### GaAlAs2 (P-4m2): reaching a target Poisson's ratio by varying the strain along [001] under uniaxial stress

Target: a Poisson's ratio of 0.267 for GaAlAs2 (P-4m2), within 0.001. The strain along [001] under uniaxial stress is varied. Runs use PBEsol in Quantum ESPRESSO 7.5. Runs are available only at -3.6, -2.4, -1.2 and 0 %.

The search starts at 0 %. The result is 0.256. The first run used the setting at the end of the range, and its value was too low. Only settings on one side remain. The next run uses -2.4 % and gives 0.263. A straight line through the two latest runs meets the target at about -3.8 %. At -3.6 %, the nearest setting, the run gives 0.267. This meets the target of 0.267. No further runs.

Runs, in the order made:

```
strain (%)  Poisson's ratio
0                     0.256
-2.4                  0.263
-3.6                  0.267
```